Searching crystals with the Heusler structure that contain tin for a target density of states near the Fermi level

We look for a crystal with a density of states near the Fermi level of 1.243 states/eV per atom, give or take 0.030 states/eV per atom, among 13 crystals with the Heusler structure that contain tin. The density of states near the Fermi level is computed for one candidate after another, with PBEsol in Quantum ESPRESSO 7.5. We already have the volume per atom for all candidates from earlier calculations. Here they are:

```
candidate	volume per atom (Å³)
NiCu2Sn	13.322
ScPd2Sn	17.091
CoNi2Sn	12.580
HfNi2Sn	14.884
VCo2Sn	13.053
CoAg2Sn	16.465
Ni2AgSn	14.078
TiNi2Sn	13.761
ScNi2Sn	14.703
YAu2Sn	20.713
ScPt2Sn	17.361
In2NiSn	20.585
Au2PdSn	17.467
```

Among crystals with the Heusler structure that contain tin, a larger volume per atom has mostly gone with a lower density of states near the Fermi level in earlier results. We use that to guide the choice. We start with ScNi2Sn, which gives a density of states near the Fermi level of 0.636 states/eV per atom. Below the target. CoNi2Sn has a smaller volume per atom, 12.580 Å³, and gives 1.467 states/eV per atom. Drawing a straight line through the last two points, the target should sit at a volume per atom near 13.152 Å³. The closest remaining candidate is VCo2Sn at 13.053 Å³, which gives 1.228 states/eV per atom. This crystal meets the requirement, which finishes the search after three runs.